Ba2ZrSnO6 (P4/mmm): setting the density through the choice of strain along [001] under uniaxial stress

Which strain along [001] under uniaxial stress brings the density of Ba2ZrSnO6 (P4/mmm) to 6.79 g/cm³, within 0.01 g/cm³? Calculations with PBEsol in VASP can answer this. Runs are possible at -3, -2, -1 and 0 % and at no other settings.

At −1 %, the calculation gives 6.72 g/cm³. At this point the result is too low. It is known that stretching a crystal usually lowers its density, so the search moves to −2 %. This gives 6.76 g/cm³. A straight line through the last two runs reaches the target at about −2.8 %. The nearest available setting is −3 %, which gave 6.79 g/cm³. That is close enough to the target of 6.79 g/cm³, and the search concludes after three runs.